# Searching crystals that contain ruthenium for a chosen density of states near the Fermi level

This entry searches 12 crystals that contain ruthenium for a density of states near the Fermi level of 0.390 states/eV per atom. A deviation of 0.020 states/eV per atom is accepted. Each candidate is calculated in turn with r2SCAN in VASP 6.6.1. Before these calculations, all structures were relaxed with PBEsol.

The following table lists each candidate with its mean atomic mass.

\begin{tabular}{lr}
\hline
candidate & mean atomic mass (u) \\
\hline
CuRuBC (Amm2) & 46.86 \\
PdRu3SiGe3 (Pm) & 81.95 \\
CoRu2 (fluorite) & 87.02 \\
Al5CoNi2Ru (Pmm2) & 45.81 \\
LaMnRuSi2 (I-4m2) & 70.22 \\
CoRu7 (Cmmm) & 95.80 \\
GaFe2Ru (Heusler) & 70.62 \\
Mn6PtRuC2 (P4/mmm) & 64.98 \\
RuMoCN (P-6m2) & 55.76 \\
NiPd2RuSi2 (P3m1) & 71.46 \\
Ru4SiGe (P-6m2) & 84.17 \\
Mn3In2Ru3C2 (P4mm) & 72.17 \\
\hline
\end{tabular}

The choice of candidate follows a rule for crystals that contain ruthenium. In earlier results, a higher mean atomic mass mostly came with a higher density of states near the Fermi level.

For Mn3In2Ru3C2, the first candidate, the density of states near the Fermi level is 0.470 states/eV per atom. The target is lower. Hence Mn6PtRuC2 is tried, whose mean atomic mass is lower at 64.98 u. Its value is 0.720 states/eV per atom. The calculation for Mn6PtRuC2 did not bring the target closer. Clearly the mean atomic mass does not decide alone. The search continues. With the value too high, CuRuBC follows, with a lower mean atomic mass of 46.86 u. It yields 0.404 states/eV per atom. The result for CuRuBC is 0.404 states/eV per atom. This satisfies the target. In total, three runs were needed.